## Which of the crystals with the zinc-blende structure has the wanted bulk modulus

I looked for a crystal among 8 crystals with the zinc-blende structure with a bulk modulus of 71.2 GPa within 2.0 GPa, calculating one candidate at a time with PBE+D4 in VASP 6.6.1. Below is the volume per atom of each candidate, taken from earlier calculations.

| candidate | volume per atom (Å³) |
|---|---|
| AlP | 20.2 |
| GaP | 20.0 |
| CdO | 16.7 |
| AlSb | 29.1 |
| HgTe | 35.1 |
| InSb | 35.0 |
| GaAs | 22.7 |
| InP | 25.6 |

Earlier results for crystals with the zinc-blende structure point to a rule that holds for most of them: a larger volume per atom goes with a lower bulk modulus. The candidates were picked on that basis. For InSb, the first candidate, the result is 41.9 GPa. The result is below the target, so I took InP, with a smaller volume per atom of 25.6 Å³. It gives 65.5 GPa. The linear estimate from the last two results is a volume per atom of about 23.3 Å³. The closest remaining candidate is GaAs, at 22.7 Å³, giving 69.8 GPa. So this crystal is the one that was wanted, and no further candidates need to be checked.